**Target cohesive energy within crystals of space group P3m1**

Using Hartree-Fock in VASP, candidates from 10 crystals of space group P3m1 are calculated in turn to find a cohesive energy of 4.0 eV/atom, within 0.1 eV/atom. Geometries come from an earlier relaxation with r2SCAN. The table gives the mean atomic mass of each candidate, known in advance.

| candidate | mean atomic mass (u) |
|---|---|
| GaAlN2 | 31 |
| AlInAsP | 62 |
| AlAgS2 | 50 |
| Si4SnC5 | 29 |
| AlAgO2 | 42 |
| Si4GeC5 | 25 |
| GaAgO2 | 52 |
| LiInTe2 | 94 |
| AgGaS2 | 60 |
| LiAlTe2 | 72 |

Earlier results for crystals of space group P3m1 show that those with a higher mean atomic mass mostly have a lower cohesive energy. This guides the choice.

LiAlTe2 is calculated first and gives 1.8 eV/atom.

To raise the result, the next crystal has a lower mean atomic mass: Si4GeC5, at 25 u. Its calculation gives 4.2 eV/atom.

A linear estimate from the last two results points to a mean atomic mass near 29 u. The closest remaining candidate is Si4SnC5, at 29 u, which gives 4.0 eV/atom.

The search ends here, with this crystal as the answer.